For Ba3Ti2SnO9 (Cmmm), the biaxial strain in the (001) plane is sought at which an in-plane stress of 2.5 GPa is obtained, with a tolerance of 0.6 GPa. All runs were carried out with PBE in VASP. The settings accessible to the calculations are restricted to -2, -1, +1 and +2 %.

The search is started at −1 %, which yields −3.1 GPa. The last value was found to be too low. This points to the side of +2 %, because more stretching needs more tensile stress, and a value of 5.3 GPa was obtained with that setting.

A linear estimate from the last two runs places the target at about +1.0 %. The calculation is therefore performed at +1 %, the closest available setting, and yields 2.8 GPa. This result meets the target within the tolerance. The search was accordingly concluded, three runs having been made in all.